Aim: find the share of Ge replaced by C at which Si4Ge3Sn (P3m1) has a lattice parameter a of 6.095 Å, within 0.050 Å. Calculations with MACE-MPA-0 in MACE. Runs can be set up at 0, 33.3, 66.7, 83.3 and 100 %. Intermediate settings are not possible.

At 0 % the first run gives 6.921 Å. The starting setting was the end of the available range, and its value was too high. The search can move in one direction only. Next: 66.7 %, giving 6.261 Å. The last two runs, joined by a straight line, put the target near 83 %. At 83.3 %, the nearest setting, the result is 6.125 Å. The target was 6.095 Å, and this result is within tolerance. Done.